**Finding the pressure that gives Ge2SnTe3 (P4/mmm) a chosen mean nearest-neighbour distance**

I tried to determine the pressure at which Ge2SnTe3 (P4/mmm) reaches a mean nearest-neighbour distance of 3.00 Å, allowing a deviation of 0.01 Å. All runs were done with PBE in CP2K. My calculations are limited to the settings 0, 2, 4, 6 and 8 GPa.

For a starting point I chose 4 GPa. This gave 2.97 Å. The value so far was too low. Since pressure usually brings the atoms closer together, I moved to 0 GPa, which gave 3.04 Å.

The straight line through the two most recent points meets the target at about 2.3 GPa, so I chose 2 GPa as the nearest possible setting. This gave 3.00 Å. Because this result is within the tolerance of the target, I did not need any further runs.